## Searching among crystals of space group P6/mmm for a crystal with a set density

Among 16 crystals of space group P6/mmm, I look for one whose density is 9.43 g/cm³ within 0.40 g/cm³. Each candidate gets its own RPBE calculation in VASP 6.6.1. For every candidate, the mean atomic mass is known in advance and given below.

```
candidate  mean atomic mass (u)
Ta                        180.9
Ca                         40.1
Mn                         54.9
HfB2                       66.7
Tl                        204.4
Na                         23.0
Lu                        175.0
Zn                         65.4
Ba                        137.3
Cd                        112.4
TlBi2                     207.4
C                          12.0
Zr                         91.2
Y                          88.9
Ag                        107.9
Ru                        101.1
```

In earlier results for crystals of space group P6/mmm, the density was mostly higher when the mean atomic mass was higher. This guides the search. The first candidate is C, with a density of 2.12 g/cm³. Too low, so I move to a higher mean atomic mass and pick Cd (112.4 u). The result is 7.33 g/cm³. Linear estimate from the last two runs: a mean atomic mass of about 152.9 u. Of those left, Ba (137.3 u) is nearest and gives 3.26 g/cm³. The rule of thumb fails for Ba: its result is further from the target. So the mean atomic mass does not settle it, and I keep searching. Since the value is too low, the search moves to a higher mean atomic mass. For Tl, with 204.4 u, 9.98 g/cm³ is obtained. Above the target. A crystal with a lower mean atomic mass comes next, Ta with 180.9 u, giving 15.81 g/cm³. With Ta the result went the wrong way, which shows that the mean atomic mass is not the only factor. I carry on. To bring the value down, a crystal with a lower mean atomic mass is taken: Lu, at 175.0 u. Its result is 9.53 g/cm³. That matches the target of 9.43 g/cm³ within the tolerance, and I stop after six runs.